The aim here is to find the share of Ge replaced by Sn at which the volume per atom of GeO2 (rutile) equals 11.50 Å³ to within 0.10 Å³. The calculations use optB88-vdW as implemented in VASP 6.6.1. Calculations are available only at 0, 25, 50, 75 and 100 %.

At 100 %, the starting point, the value is 12.49 Å³.
A value that is too high at the extreme setting of the range leaves only one direction open. The search continued with 50 % and obtained 11.09 Å³.
From a linear estimate through the last two points, the target lies at about 65 %. The next run therefore uses 75 % and gives 11.77 Å³.
Between 50 % and 75 % no further setting is available, and neither of their results lies within the tolerance of the target value. The target, 11.50 Å³, would be reached at about 65 % on a straight line between them. The closest result is that of 75 %, 11.77 Å³.